# Search of crystals that contain sulfur for a given mean nearest-neighbour distance

Which of 13 crystals that contain sulfur has a mean nearest-neighbour distance of 1.8960 Å, within 0.0400 Å? The mean nearest-neighbour distance is calculated with r2SCAN+rVV10 in VASP, one candidate at a time.

The candidates, with their known mean atomic mass:

\begin{tabular}{lrr}
\hline
candidate & structure & mean atomic mass (u) \\
\hline
PdS2 & CdI2 type & 56.8 \\
TiSnSeS3 & Pm & 57.0 \\
Mg3Bi2S2Cl8 & C2/m & 55.9 \\
TaPtS4 & P2/m & 84.0 \\
FePS3 & C2/m & 36.6 \\
ScSbTe2S & R3m & 90.8 \\
ZnCdC2S6 & R-3 & 39.4 \\
CdSnS2 & P-6m2 & 73.8 \\
H2SeC6S2I2 & P-1 & 36.2 \\
TiSn2Se4S2 & P-3m1 & 73.9 \\
SnPbSeS & P-6m2 & 109.2 \\
PbS & NiAs type & 119.6 \\
W2Se3S & P3m1 & 106.1 \\
\hline
\end{tabular}

In earlier results for crystals that contain sulfur, the mean nearest-neighbour distance is mostly larger where the mean atomic mass is higher. Candidates are chosen accordingly.

1. For PbS, the first candidate, the mean nearest-neighbour distance is 2.9904 Å.
2. To bring the value down, ZnCdC2S6 with a lower mean atomic mass (39.4 u) is calculated next: 1.8822 Å.

With 1.8822 Å, ZnCdC2S6 meets the target. The search took two runs.